# Si5Ge3 (Cm): search over biaxial strain in the (100) plane for a target density

Goal: a density of 3.410 g/cm³ (within 0.010 g/cm³) for Si5Ge3 (Cm), to be reached by adjusting the biaxial strain in the (100) plane. All runs used r2SCAN in GPAW 26.7.0. Only the settings -1.5, 0, +1.5 and +3 % were available for runs.

A first calculation at 0 % gave 3.372 g/cm³. The value so far was too low. Since stretching a crystal usually lowers its density, the next run used −1.5 %, on the side this pointed to, and gave 3.445 g/cm³. Between the neighbouring settings −1.5 % and 0 % the result crossed the target, 3.410 g/cm³, but neither run landed within the tolerance. Best result: −1.5 %, giving 3.445 g/cm³. A straight-line estimate placed the target near −0.8 %.